Screening of films with (110) faces for a target ionisation energy

This section describes a search among 10 films with (110) faces for an ionisation energy of 5.280 eV (tolerance 0.080 eV). Candidates were calculated sequentially with HSE06 in VASP 6.6.1. Structural relaxation had been carried out with r2SCAN before the present calculations. Earlier calculations provide the band gap for every candidate. These values are collected in the following table.

```
candidate       crystal structure                     film  band gap (eV)
SrCaPCl(110)               P4/mmm                   15.2 Å           1.38
TiRhAs(110)          half-Heusler                   10.3 Å           0.55
InAgSe2(110)                I-42d                    6.4 Å           2.28
SnPbTe2(110)               P4/mmm                    9.6 Å           0.74
GaCuSe2(110)                I-42d                    4.0 Å           3.07
NaI(110)                rock salt                   11.3 Å           4.17
CsCl(110)               CsCl type                   11.2 Å           5.40
AlSb(110)             zinc blende                   13.1 Å           1.31
InN(110)              zinc blende                   10.6 Å           1.06
Al7Sb2As5(110)                  –  14 Å, Sb at the surface           0.99
```

The choice of the next candidate draws on earlier results for films with (110) faces, in which a larger band gap was mostly accompanied by a higher ionisation energy.

For CsCl(110), taken first, the result is 6.326 eV.

This is too high, so a crystal with a smaller band gap was chosen next: GaCuSe2(110), with a band gap of 3.07 eV. It gives 6.323 eV.

As the result exceeds the target, we turned to AlSb(110), whose band gap is smaller (1.31 eV). The calculated value is 5.276 eV.

This is the crystal sought, identified after three runs.